The task: find, among 17 crystals that contain iridium, a crystal whose density is 6.3 g/cm³, within 0.4 g/cm³. Each candidate gets its own PBE calculation in the unnamed plane-wave code. The table lists the mean atomic mass of each candidate, which we already know.

| candidate | mean atomic mass (u) |
|---|---|
| Ir4W (Fmm2) | 190.5 |
| IrB3 (P6_3/mmc) | 56.2 |
| PdIrSi4 (P4/mmm) | 68.5 |
| NiPdIrWMo (I4mm) | 127.4 |
| NbIr (P4/mmm) | 142.6 |
| BeIr3 (Cu3Au type) | 146.4 |
| IrO (NiAs type) | 104.1 |
| IrAs (Pmma) | 133.6 |
| Rb2Ir (cubic Laves) | 121.1 |
| NiPdIrWMo (P3m1) | 127.4 |
| IrSnS3 (P4mm) | 81.4 |
| FeIr2 (fluorite) | 146.8 |
| IrC (zinc blende) | 102.1 |
| IrO2 (P4_2/mnm) | 74.7 |
| Pt3Ir4 (F-43m) | 193.4 |
| ZnIr2 (P6/mmm) | 149.9 |
| RbIr (CsCl type) | 138.8 |

Among crystals that contain iridium, a higher mean atomic mass mostly goes with a higher density, according to earlier results. This guides our next pick.

1. The first candidate is Ir4W. It gives 17.2 g/cm³.
2. That is too high, so we turn to a crystal with a lower mean atomic mass: IrSnS3, with 81.4 u. It gives 6.0 g/cm³.

This crystal meets the requirement, and we end the search.